Tuning the change in volume per atom of TaNbCN (Cm) by pressure

Using PBE in SIESTA 5.4.2, we looked for the pressure at which the change in volume per atom of TaNbCN (Cm) comes to −0.482 %, allowing a deviation of 0.070 %. The available runs are restricted to 1.5, 3, 4.5 and 6 GPa, and intermediate settings were not computed.

A first calculation at 6 GPa yields −1.866 %. With the first run at an extreme setting giving too low a value, there was only one way to go, and 3 GPa was run next, giving −0.953 %. The last two runs, joined by a straight line, suggest roughly 1.5 GPa, and the nearest setting we could use, 1.5 GPa, yields −0.480 %. That is close enough to the target, −0.482 %, and the search stops here after three runs.